The task is to find which of 9 crystals of space group P3m1 has a density of states near the Fermi level of 0.59 states/eV per atom, within 0.02 states/eV per atom. For this, the density of states near the Fermi level of one candidate after another is calculated with LDA, using GPAW. The structures were not relaxed in these calculations. They had already been relaxed with rev-vdW-DF2. The mean atomic mass of each candidate is already known and is listed in the following table.

```json
[
  {"candidate": "Si2SnC3", "mean atomic mass (u)": 35.15},
  {"candidate": "WSnTe4", "mean atomic mass (u)": 135.49},
  {"candidate": "TaWTe3S", "mean atomic mass (u)": 129.94},
  {"candidate": "NbSi3SnC3", "mean atomic mass (u)": 41.49},
  {"candidate": "SnPbSe3", "mean atomic mass (u)": 112.56},
  {"candidate": "AlBPN", "mean atomic mass (u)": 20.69},
  {"candidate": "InBAsN", "mean atomic mass (u)": 53.64},
  {"candidate": "ReSnTe3Se", "mean atomic mass (u)": 127.78},
  {"candidate": "TaMoTeSe3", "mean atomic mass (u)": 106.90}
]
```

Earlier results for crystals of space group P3m1 show that those with a higher mean atomic mass mostly have a higher density of states near the Fermi level. This is used to guide the choice of the next candidate. A value of 0.70 states/eV per atom is obtained for TaWTe3S, the first candidate. The value is too high. The next candidate is therefore TaMoTeSe3, whose mean atomic mass of 106.90 u is lower, and 0.57 states/eV per atom is found for it. This crystal is therefore the one that was looked for, and the search is complete.